Find the biaxial strain in the (010) plane for which the band gap of Ca4GeN4 (P2_1/c) equals 1.74 eV, within 0.01 eV. The calculations use r2SCAN+D3(BJ)-ATM and run in the unnamed code. All structures were first relaxed. This was done with r2SCAN. The allowed settings are -3, -1.5, 0, +1.5 and +3 %. We cannot run a calculation at any other setting.

We start at 0 %. The result is 1.84 eV. The value exceeds the target. A second point is needed to see the trend. At +3 % we get 1.74 eV. The target of 1.74 eV is reached within the tolerance. The search ends after two runs.